Which of the crystals of space group R-3m has the wanted mean nearest-neighbour distance

The question is which of 10 crystals of space group R-3m has a mean nearest-neighbour distance of 2.7823 Å, within 0.0200 Å. We calculate the mean nearest-neighbour distance one candidate at a time, with PW91 in SIESTA 5.4.2.

For every candidate we already have the mean atomic mass, and the table gives it.

| candidate | mean atomic mass (u) |
|---|---|
| Hf4WSi5 | 104 |
| ScInN2 | 47 |
| KCu4As2 | 63 |
| Ta3Nb2Ru3 | 129 |
| CoPd | 83 |
| Mg6ZnO7 | 23 |
| La2AgAu4Pb | 173 |
| ZrTaC2 | 74 |
| TlAuO2 | 108 |
| HfTaV4 | 94 |

In earlier results for crystals of space group R-3m, the mean atomic mass and the mean nearest-neighbour distance mostly rise together: a higher mean atomic mass tends to come with a larger mean nearest-neighbour distance. This informs which candidate we take.

For ScInN2, the first candidate, the mean nearest-neighbour distance is 2.2909 Å. We are below the target, so we move to a higher mean atomic mass and take Ta3Nb2Ru3 (129 u). The result is 2.7594 Å. Since the value is too low, we pick a candidate with a higher mean atomic mass. That is La2AgAu4Pb, at 173 u, which yields 3.0240 Å. The search closes here without finding the crystal. From what we have computed, and from the rule that steered us, its mean atomic mass ought to lie between 129 u and 173 u. There is, however, no remaining candidate in that range. Of everything tried, Ta3Nb2Ru3 came closest, with 2.7594 Å.